Finding a target volume per atom among crystals that contain chlorine

Which of 13 crystals that contain chlorine has a volume per atom of 21.941 Å³, within 0.600 Å³? We calculate the volume per atom with rev-vdW-DF2 in VASP 6.6.1, one candidate at a time. Already known for each candidate is the mean atomic mass, listed here:

| candidate | structure | mean atomic mass (u) |
|---|---|---|
| Ca2SnPCl3 | P4/mmm | 48.0 |
| GeSnPCl | Pmn2_1 | 64.4 |
| ClF3 | Cmc2_1 | 23.1 |
| Al2SbCl | P-6m2 | 52.8 |
| AlCl3 | C2/m | 33.3 |
| CdPtCl6 | R-3m | 65.0 |
| VMoCl4 | P2/m | 48.1 |
| NbMnCl6 | P-31m | 45.1 |
| MnSnCl6 | R3 | 48.3 |
| SnICl | Pnma | 93.7 |
| MoCl3 | C2/m | 50.6 |
| FeNiCl4 | C2/m | 42.7 |
| Li4NCl | P-6m2 | 12.9 |

Earlier results on crystals that contain chlorine guide the selection. Where the mean atomic mass is higher, the volume per atom is mostly larger as well. For Ca2SnPCl3, the first candidate, the calculation gives 26.569 Å³. That is too high, so the next candidate has a lower mean atomic mass: AlCl3, at 33.3 u. It gives 22.101 Å³. That is within the tolerance, so this crystal is the one sought. The search stops here.